Using the unnamed code with HSE06, candidates from 8 crystals that contain oxygen are calculated one by one until the minimum direct gap matches 4.18 eV within 0.09 eV. For each candidate, the formation energy was obtained in earlier calculations. The values are collected here.

| candidate | structure | formation energy (eV/atom) |
|---|---|---|
| Ba3HfTi2O9 | P-3m1 | −3.3010 |
| LuScNb2O8 | I-4m2 | −3.0948 |
| LuAuO2 | P6_3/mmc | −2.2965 |
| Ca6SiGeO2 | P4/mmm | −1.5527 |
| LuBiO4 | I4_1/a | −1.9788 |
| Ta2O5 | Cmmm | −2.9369 |
| TiZnO3 | R-3 | −2.5377 |
| CdSiO3 | R-3 | −2.0699 |

To pick the next candidate, we use a trend seen in earlier results for crystals that contain oxygen: a higher formation energy mostly comes with a smaller minimum direct gap. We start with Ca6SiGeO2. Its minimum direct gap comes out as 0.48 eV. With the value below the target, LuScNb2O8 is chosen for its lower formation energy of −3.0948 eV/atom. It yields 5.30 eV. From a linear estimate based on the last two results, the target lies near a formation energy of −2.7365 eV/atom. We take TiZnO3 (−2.5377 eV/atom) and get 4.89 eV. That is too high, so the next candidate should have a higher formation energy: LuAuO2, with −2.2965 eV/atom. It gives 3.58 eV. After four runs, the search stops without a match. The results so far and the rule behind the search say that the wanted crystal should have a formation energy between −2.5377 eV/atom and −2.2965 eV/atom. None of the untried candidates falls in that range. The closest result was that of LuAuO2, with 3.58 eV.